There are 9 crystals that contain magnesium to choose from. The aim is a minimum direct gap of 5.9 eV, within 0.1 eV. Candidates are calculated one after the other with r2SCAN+D3(BJ) in VASP 6.6.1.

The table below gives the formation energy of each candidate, taken from earlier calculations.

| candidate | structure | formation energy (eV/atom) |
|---|---|---|
| MgSnO3 | P4mm | −1.99 |
| Mg3AsP | Pmm2 | −0.72 |
| MgZnCl4 | P-4m2 | −1.73 |
| Mg2In2Te2Se3 | P-3m1 | −0.92 |
| MgGeAs2 | Pna2_1 | −0.35 |
| MgTiSe3 | P4mm | −0.97 |
| MgO | rock salt | −3.11 |
| Mg3P2 | P-3m1 | −0.80 |
| Mg2Sc2Te2S3 | P-3m1 | −1.44 |

Among crystals that contain magnesium, a higher formation energy mostly goes with a smaller minimum direct gap. We use this to guide the search.

The starting candidate is Mg3P2. The value obtained is 2.7 eV. The value is too low. A lower formation energy is called for, so MgSnO3 comes next (−1.99 eV/atom). The result is 2.1 eV. The rule of thumb fails for MgSnO3. Its result lies further from the target. So the formation energy is only a partial guide, and the search continues. Since the result is below the target, I chose a crystal with a lower formation energy, namely MgO (−3.11 eV/atom), which gave 5.9 eV. This is the crystal we were looking for.